The aim here is to find the biaxial strain in the (110) plane that gives ZrNb2CN2 (I4/mmm) a density of 7.372 g/cm³, within 0.020 g/cm³. I ran the calculations with MACE-MPA-0 in MACE. The settings are limited to -1.5, 0, +1.5 and +3 %, so any run has to use one of them.

The first run, at 0 %, gave 7.532 g/cm³. At this point the result was too high. It is known that stretching a crystal usually lowers its density, and that told me which side to search on. The next setting was +3 %, with a result of 7.218 g/cm³. Following a straight line through the last two runs leads to about +1.5 %. The nearest available setting, +1.5 %, gave 7.374 g/cm³. Since this lies within the tolerance, no further runs were needed. The search took three runs in total.

The runs described above appear in the table below, earliest first.

| strain (%) | density (g/cm³) |
|---|---|
| 0 | 7.532 |
| 3 | 7.218 |
| 1.5 | 7.374 |